### The shear strain ε_xy at which GaP (zinc blende) attains a specified energy above the undeformed crystal

The energy above the undeformed crystal of GaP (zinc blende) is to be brought to 2.3 meV/atom, within 0.4 meV/atom, by adjusting the shear strain ε_xy. All runs use r2SCAN in the unnamed plane-wave code. The admissible settings are limited to +0.29, +0.57, +0.86, +1.14 and +2 %.

At +0.57 %, the initial calculation yields 0.6 meV/atom. At this stage the result is too low. It is known that the energy rises as the crystal is deformed further. The search therefore moves to +0.86 %, where the value is 1.4 meV/atom. The direction was correct, though the step was too small. At +2 %, further on, the value is 7.4 meV/atom. With the target bracketed by +0.86 % and +2 %, a setting in between, +1.14 %, is chosen. The result is 2.4 meV/atom. With this result inside the tolerance, the search stops.